For ScHf2TaO8 (I-4), I look for the biaxial strain in the (001) plane at which the minimum direct gap comes to 4.25 eV, within 0.01 eV, using rSCAN in GPAW. These values use structures that I first relax with PBEsol. The available runs cover 0, +1, +2 and +3 %, with nothing in between.

The first run, at 0 %, gives 4.44 eV. The first run was made at an extreme of the available settings, and the value obtained was too high. Only the settings on one side therefore remain, and +2 % is taken next. It gives 4.25 eV. That is within the tolerance, and the search stops here.